## Setting the shortest interatomic distance of Ir (fcc) through the pressure

The task is to find the pressure at which Ir (fcc) has a shortest interatomic distance of 2.677 Å, within 0.004 Å. I use PBEsol calculations in the unnamed plane-wave code for it. Keep in mind that the setup allows -1, 0, 4.2, 9, 18 and 30 GPa and nothing else.

My first run is at 0 GPa. It gives 2.709 Å. At this point the result is too high, and pressure usually brings the atoms closer together. That points to 4.2 GPa, and the run there gives 2.699 Å.

Drawing a straight line through the last two results, I expect the target near 13.4 GPa. I run the nearest available setting, 9 GPa, and get 2.689 Å. A straight line through the last two runs reaches the target at about 14.8 GPa. The nearest setting available is 18 GPa, and it gives 2.671 Å. Although 2.677 Å falls between the results for the neighbouring settings 9 GPa and 18 GPa, neither of them comes within the tolerance, so the search ends without a match. Of the two, 18 GPa comes closest with 2.671 Å, and interpolating linearly between them puts the target near 15.0 GPa.